# Control of the minimum direct gap of KLaZr2O6 (Pmm2) by the pressure

To find where the minimum direct gap of KLaZr2O6 (Pmm2) equals 3.407 eV within 0.007 eV, we vary the pressure and calculate each setting with PBE in Quantum ESPRESSO. All crystal structures are relaxed beforehand with PBEsol. We compute this quantity only at 0, 2, 4, 6 and 8 GPa.

A first calculation at 0 GPa gives 3.524 eV. The search starts at one end of the range, where the value turns out too high. The remaining settings all lie on one side, and the run with 4 GPa returns 3.446 eV.

From a linear estimate, the target lies at about 6.0 GPa. The nearest setting we can use is 6 GPa, and it yields 3.411 eV. This run satisfies the tolerance and completes the search.